### Finding the share of Rb replaced by Cs that gives RbH (rock salt) a chosen mean nearest-neighbour distance

We look for the share of Rb replaced by Cs that gives RbH (rock salt) a mean nearest-neighbour distance of 3.05 Å, to within 0.01 Å. Each run is a PBE+D3 calculation in VASP 6.6.1. Each run must use one of the listed settings. These are 0, 25, 50, 75 and 100 %.

Run one is at 50 %. It yields 3.10 Å. Too high, then. With one run, the direction is not yet clear. We try 0 % next and get 2.99 Å.

The linear estimate from the last two runs is 27 %. Nearest to that is 25 %, which gives 3.05 Å. That is close enough to 3.05 Å. The search stops after three runs.